To find the pressure that brings the maximum zone-centre phonon frequency without LO shift of ZnSO4 (F-43m) to 1192.5 cm⁻¹ within 4.0 cm⁻¹, runs with PET-OMat-S in UPET are made at several settings. Runs could be performed at 0, 1.5, 3, 4.5 and 6 GPa and at no other settings.

To begin with, a run at 0 GPa gives 1112.3 cm⁻¹. With the first run placed at the extreme end of the range and its result too low, the search could only move in one direction. 1.5 GPa was therefore tried next, giving 1133.2 cm⁻¹. The last two runs, joined by a straight line, point to about 5.8 GPa. The closest available setting, 6 GPa, gives 1190.7 cm⁻¹. The result falls within the tolerance, which concluded the search.